Which strain along the line at right angles to a shortest lattice vector under uniaxial stress brings the mean nearest-neighbour distance of W2Se3S (single layer) to 2.465 Å within 0.001 Å? Runs with Stillinger-Weber in LAMMPS answer this. We can only run the calculations at 0, +1, +2 and +3 %.

A first calculation at 0 % returns 2.458 Å. The value so far is too low. Since stretching a crystal usually moves its atoms apart, the next setting is +1 %. It gives 2.465 Å. The result meets the tolerance. We stop here.